### Reaching a target mean nearest-neighbour distance in ZnAlGaO4 (R3m) by varying the shear strain between [11-20] and [1-100]

We want the shear strain between [11-20] and [1-100] at which ZnAlGaO4 (R3m) has a mean nearest-neighbour distance of 1.916 Å. A deviation of up to 0.001 Å is acceptable. The calculations use PBEsol in VASP. Only the settings 0, +1.12, +2.25 and +3.38 % are open to us.

The first run, at 0 %, gives 1.926 Å. The first run used an extreme setting. Its value is too high. Only settings on one side remain. The next run uses +2.25 %. It gives 1.920 Å.

A linear estimate from the last two runs points to about +3.8 %. The closest setting we can use is +3.38 %. The result there is 1.917 Å. This falls within the tolerance. No further runs are needed.